Reaching a chosen density in Zn2CdSnO4 (Imm2) by adjusting the pressure

The target is a density of 6.438 g/cm³ (within 0.040 g/cm³) for Zn2CdSnO4 (Imm2). Calculations with MACE-MPA-0+D3(BJ) in MACE 0.3.16 locate the required pressure. Runs are available at 0, 2.5, 5 and 7.5 GPa and at no intermediate values.

The first run, at 0 GPa, gives 5.845 g/cm³. Because pressure raises the density, a result that is too low points to 2.5 GPa as the next setting. This run gives 6.175 g/cm³.

A straight line through the last two runs reaches the target near 4.5 GPa. The nearest available setting, 5 GPa, gives 6.421 g/cm³. Agreement with the target of 6.438 g/cm³ is within the tolerance, which concludes the search after three runs.

All runs described above are listed below in the order in which they were performed.

\begin{tabular}{lr}
\hline
pressure (GPa) & density (g/cm³) \\
\hline
0 & 5.845 \\
2.5 & 6.175 \\
5 & 6.421 \\
\hline
\end{tabular}